Target formation energy for TiPtTeSe3 (single layer): a search over share of Se replaced by S

The aim of this search is to find the share of Se replaced by S at which the formation energy of TiPtTeSe3 (single layer) reaches -0.656 eV/atom, within 0.004 eV/atom. Each setting is checked by a calculation with PBEsol in VASP. No runs can be made between the listed settings, which are 0, 33.3, 66.7 and 100 %.

The search begins at 100 %, where the calculation gives -0.745 eV/atom.

With the starting setting at the edge of what is available and its result below the target, the search can only proceed in one direction. It moves to 33.3 %, where the calculation returns -0.689 eV/atom.

Since the last change helped but fell short, the setting is pushed further to 0 %. The result there is -0.656 eV/atom.

This meets the target within the allowed tolerance, and the search ends with three runs in total.

Each run mentioned above appears in the table below, listed in the order of execution.

| share replaced (%) | formation energy (eV/atom) |
|---|---|
| 100 | -0.745 |
| 33.3 | -0.689 |
| 0 | -0.656 |